Finding the biaxial strain in the (0001) plane that gives ZrHf (WC type) a chosen volume per atom

We want the biaxial strain in the (0001) plane at which ZrHf (WC type) has a volume per atom of 22.0 Å³, within 0.1 Å³. To find it, runs are made with PET-OMat-S in UPET. Runs are possible at -3, -1.5, 0, +1.5 and +3 % and at no other settings.

A first calculation at 0 % yields 22.9 Å³. As things stand the result is too high. We know that stretching a crystal usually gives it more volume, and this points towards −1.5 %. That setting gives 22.5 Å³.

From the last two runs, a linear estimate places the target near −3.4 %. The run at −3 %, the nearest available, yields 22.0 Å³. The value lies inside the tolerance, so the search finishes with three runs.

Taken together, the runs form the table below, arranged in the order in which they were made.

| strain (%) | volume per atom (Å³) |
|---|---|
| 0 | 22.9 |
| −1.5 | 22.5 |
| −3 | 22.0 |